### Crystals that contain cadmium: selection by minimum direct gap

The aim is to find, among 9 crystals that contain cadmium, one with a minimum direct gap of 0.78 eV within 0.07 eV. Candidates are calculated one at a time with r2SCAN+D3(BJ) in VASP 6.6.1. The crystal structures had been relaxed beforehand with a different method, r2SCAN.

The table below gives the known mean atomic mass of every candidate.

| candidate | mean atomic mass (u) |
|---|---|
| Zn3CdTe4 (Pmm2) | 102 |
| CdAg2HgAs2S6 (P1) | 73 |
| Mg3Cd2O5 (R-3m) | 38 |
| ZnCdHgTe3 (P3m1) | 127 |
| Zn3CdO4 (Pmm2) | 47 |
| Zn3CdSe4 (Pmm2) | 78 |
| Zn3CdS4 (Pmm2) | 55 |
| RbCdCO3F (P-6m2) | 40 |
| CdSbS2Br (C2/m) | 76 |

Among crystals that contain cadmium, a higher mean atomic mass has in earlier results mostly gone with a smaller minimum direct gap. The search makes use of this. The calculation for Mg3Cd2O5, the first candidate, gives a minimum direct gap of 2.38 eV. This is too high, so a crystal with a higher mean atomic mass is taken next: ZnCdHgTe3, whose mean atomic mass is 127 u. It gives 0.53 eV. This is too low, so a crystal with a lower mean atomic mass is taken next: Zn3CdSe4, whose mean atomic mass is 78 u. It gives 1.53 eV. As the value is above the target, Zn3CdTe4 is tried next, having a higher mean atomic mass (102 u). It yields 1.53 eV. Status: no match. Wanted mean atomic mass: between 102 u and 127 u, as inferred from the results so far and the search rule. Untried candidates in that range: none. Closest result: ZnCdHgTe3, 0.53 eV.